This section records a search among 11 crystals that contain nitrogen for one with a maximum zone-centre phonon frequency without LO shift of 838.9 cm⁻¹, with a tolerance of 10.0 cm⁻¹. Candidates are calculated one after another with PET-OMAD-S using UPET 0.3.1.

For each candidate, the mean nearest-neighbour distance is already known from previous calculations and is tabulated below.

```
candidate   structure  mean nearest-neighbour distance (Å)
Sc6AlGaN8          C2                               2.1660
Sr6BiAsN2       Fm-3m                               2.7650
Hf3TiNb2N6       C2/m                               2.1711
RbTiCuN2        P-4m2                               2.1865
YAlGa2N4         P3m1                               1.9623
Al3In3PN5        P3m1                               2.0114
HfSi4CN8           Pm                               1.6678
YInSb2N4         Pmm2                               2.2465
Ti2Nb2CN3        P4mm                               2.1090
CdGeN2            R3m                               1.9221
Hf3Ti4N7         C2/m                               2.1380
```

In earlier results for crystals that contain nitrogen, a lower maximum zone-centre phonon frequency without LO shift was mostly found where the mean nearest-neighbour distance was larger. This relation, limited to crystals that contain nitrogen, is used to select candidates.

The first calculation, for Hf3Ti4N7, yields 643.0 cm⁻¹. Since the result falls short of the target, CdGeN2 is chosen next for its smaller mean nearest-neighbour distance of 1.9221 Å. Its value is 833.4 cm⁻¹. This crystal matches the target within the tolerance and is the one sought.